At which share of Br replaced by Cl does the volume per atom of CsAg2Br3 (Cmcm) reach 33.09 Å³, within 0.20 Å³? PBEsol calculations in GPAW 26.7.0 answer this. The answer is limited to the computed settings, which are 0, 33.3, 66.7, 83.3 and 100 %.

At 66.7 %, the starting point, the result is 30.40 Å³. The value is below the target. With one point the direction is unknown, so the next run is at 100 %, giving 29.33 Å³. Wrong direction: the next run is at 33.3 %, on the other side, giving 31.78 Å³. Right direction, not far enough: the next run is at 0 %, giving 32.98 Å³. This satisfies the tolerance. No more settings are tried.